The target is a band gap of 2.041 eV, within 0.080 eV, among 11 crystals that contain tellurium. We evaluate the candidates singly with LDA in PySCF. The structures come from a prior relaxation with r2SCAN. For every candidate, we know the mean atomic mass in advance, as the table shows.

```
candidate             mean atomic mass (u)
Ge5Te3Se2 (R-3m)                      90.4
Na3TeF (Pm-3m)                        43.1
Cd2TeSe (P4/nmm)                     107.8
HgSn2Pb2Te5 (P4mm)                   149.0
Cd2TeSe (P3m1)                       107.8
ZrTeO (half-Heusler)                  78.3
Pb4TeSeS2 (Fmm2)                     137.4
GeBi2Te4 (I-4m2)                     143.0
Rb3TeF (Pm-3m)                        80.6
Ca2TeSe (P-6m2)                       71.7
CdTe (wurtzite)                      120.0
```

Among crystals that contain tellurium, a higher mean atomic mass mostly goes with a smaller band gap, according to earlier results. The search uses this to pick the next candidate.

1. We begin with Cd2TeSe (P3m1), which gives 0.000 eV.
2. Since the value lies below the target, we choose a lower mean atomic mass and calculate Na3TeF (43.1 u), which gives 2.046 eV.

This crystal meets 2.041 eV, and the search concludes.